Which of 9 films that contain aluminium has an electron affinity of 5.132 eV, within 0.080 eV? The electron affinity is calculated with PBEsol in VASP 6.6.1, one candidate at a time. The structures used here had earlier been relaxed with PBE.

From earlier calculations, the band gap of every candidate is already known.

```json
[
  {"candidate": "AlGaInAs3(010)", "crystal structure": "Imm2", "film": "4.2 Å", "band gap (eV)": 1.31},
  {"candidate": "AlHO2(110)", "crystal structure": "Pnma", "film": "4.1 Å", "band gap (eV)": 3.92},
  {"candidate": "AlInAsP(11-20)", "crystal structure": "R3m", "film": "4.1 Å", "band gap (eV)": 1.90},
  {"candidate": "Al4N3F3(100)", "crystal structure": "C2", "film": "16.4 Å", "band gap (eV)": 1.57},
  {"candidate": "Al4SbAsP2(010)", "crystal structure": "Cm", "film": "6.1 Å", "band gap (eV)": 0.18},
  {"candidate": "AlAs(110)", "crystal structure": "zinc blende", "film": "22.3 Å", "band gap (eV)": 0.92},
  {"candidate": "Al2CS(11-20)", "crystal structure": "R3m", "film": "6.9 Å", "band gap (eV)": 1.08},
  {"candidate": "YAl2InN4(11-20)", "crystal structure": "P3m1", "film": "8.5 Å", "band gap (eV)": 1.30},
  {"candidate": "Al3AsP2(100)", "crystal structure": "I-4m2", "film": "5.9 Å", "band gap (eV)": 0.34}
]
```

Earlier results for films that contain aluminium show that those with a larger band gap mostly have a smaller electron affinity, and this guides the choice. First up is AlInAsP(11-20), with a result of 3.703 eV. That lies below the target. Choosing a smaller band gap leads to Al4SbAsP2(010), at 0.18 eV, which gives 5.116 eV. Its result matches the target of 5.132 eV within the tolerance, and the search stops after two runs.